The question addressed is which pressure gives NaF (rock salt) a Poisson's ratio of 0.280 to within 0.002. The answer comes from a series of PBEsol calculations in VASP. The available settings are 0, 1.5, 3, 4.5 and 6 GPa, and runs at any other setting are not possible.

The search begins at 0 GPa, where the calculation gives 0.235.

With the starting setting at the edge of what is available and its result below the target, the search can only proceed in one direction. It moves to 1.5 GPa, where the calculation returns 0.248.

The linear estimate from the last two runs is about 5.2 GPa. Taking the nearest available setting, 4.5 GPa, the calculation gives 0.270.

A linear estimate based on the last two runs gives about 5.9 GPa, and the run at the nearest available setting, 6 GPa, results in 0.279.

With this, the target of 0.280 is met within the tolerance, and no further runs are needed.